### Picking a crystal by mean nearest-neighbour distance from among crystals that contain oxygen

We have 15 crystals that contain oxygen, and we want the one whose mean nearest-neighbour distance comes to 2.127 Å, give or take 0.020 Å. Each candidate gets its own PBEsol calculation in VASP.

The mean atomic mass is known for each crystal on the list:

| candidate | mean atomic mass (u) |
|---|---|
| KIO3 (P6_3) | 43 |
| Ca2HfRuO6 (C2/m) | 46 |
| LaAgO2 (P6_3/mmc) | 70 |
| TaVBi2O8 (I-4m2) | 65 |
| Ca2SiO4 (P6_3mc) | 25 |
| GeSO3 (P2_1/m) | 31 |
| Mn2SO3 (Pmc2_1) | 32 |
| HfRu2Pb3O9 (Cmmm) | 76 |
| NbO2 (I4_1/amd) | 42 |
| Ag3O4 (P2_1/c) | 55 |
| Mg4ZrHfO8 (C2/m) | 35 |
| CaZn2O3 (C2) | 36 |
| Rb3KTa4O12 (Cm) | 61 |
| TiSO (Cmmm) | 32 |
| HfSi2SnO8 (I-4m2) | 40 |

Earlier results give a useful rule for crystals that contain oxygen: where the mean atomic mass is higher, the mean nearest-neighbour distance is mostly larger as well. We let this guide the choice. Our first choice is NbO2, and we get 2.001 Å. With the value below the target, Rb3KTa4O12 is tried next for its higher mean atomic mass of 61 u. The result is 2.079 Å. This is below the target. The next crystal is TaVBi2O8, whose mean atomic mass of 65 u is higher. It gives 1.885 Å. With TaVBi2O8 we actually got further from the target, which the rule of thumb didn't predict. Clearly the mean atomic mass doesn't decide everything. As the result falls short of the target, HfRu2Pb3O9, with a higher mean atomic mass of 76 u, is calculated next and gives 2.124 Å. This is the one, so we stop the search here.